Which of the crystals that contain caesium came closest to the wanted net spin moment per atom

Which of 13 crystals that contain caesium had a net spin moment per atom of 0.390 μB, within 0.020 μB? To find out, we calculated the net spin moment per atom of one candidate at a time, using r2SCAN in the unnamed plane-wave code. Before starting, we collected the mean nearest-neighbour distance of every candidate from earlier calculations, as shown in the following table.

<table>
<tr><th>candidate</th><th>structure</th><th>mean nearest-neighbour distance (Å)</th></tr>
<tr><td>Cs2TlMoF6</td><td>Fm-3m</td><td>2.371</td></tr>
<tr><td>Cs3CeF6</td><td>Fm-3m</td><td>2.599</td></tr>
<tr><td>Cs2OsBr6</td><td>Fm-3m</td><td>2.792</td></tr>
<tr><td>CsVI3</td><td>P6_3/mmc</td><td>3.116</td></tr>
<tr><td>CsCoCl3</td><td>P6_3/mmc</td><td>2.686</td></tr>
<tr><td>Cs2MnS2</td><td>Ibam</td><td>2.896</td></tr>
<tr><td>Cs2V2I3Br3</td><td>P-3m1</td><td>2.990</td></tr>
<tr><td>Cs2CoNiCl6</td><td>P-3m1</td><td>2.660</td></tr>
<tr><td>CsFeBr4</td><td>P4/mmm</td><td>2.754</td></tr>
<tr><td>Cs2V2I3Br3</td><td>P-6m2</td><td>2.987</td></tr>
<tr><td>CsLiCoF4</td><td>P4/mmm</td><td>2.159</td></tr>
<tr><td>Cs4NaLiCo2F12</td><td>R3m</td><td>2.186</td></tr>
<tr><td>CsRbNi2Cl6</td><td>P-6m2</td><td>2.638</td></tr>
</table>

Our choice was guided by earlier results for crystals that contain caesium. In those, a larger mean nearest-neighbour distance had mostly come with a larger net spin moment per atom.

We started with Cs2MnS2. Its net spin moment per atom was 1.000 μB. The result was above the target. We therefore picked Cs4NaLiCo2F12, with a smaller mean nearest-neighbour distance of 2.186 Å, and got 0.400 μB. Since this matched the target of 0.390 μB closely enough, we had found the crystal we wanted.